### Setting the mean nearest-neighbour distance of Ge3N4 (Fd-3m) by varying the biaxial strain in the (001) plane

For Ge3N4 (Fd-3m), the biaxial strain in the (001) plane giving a mean nearest-neighbour distance of 1.918 Å (within 0.001 Å) is determined by a series of PET-MAD-S 1.6 runs in UPET 0.3.1. No settings other than -1.5, -0.75, 0, +0.75 and +1.5 % were considered in the runs.

Starting at +1.5 %, a value of 1.923 Å is obtained.

So far the value is too high. 0 % is tried next, since stretching a crystal usually moves its atoms apart. It gives 1.918 Å.

The target is thus met within the tolerance after two runs.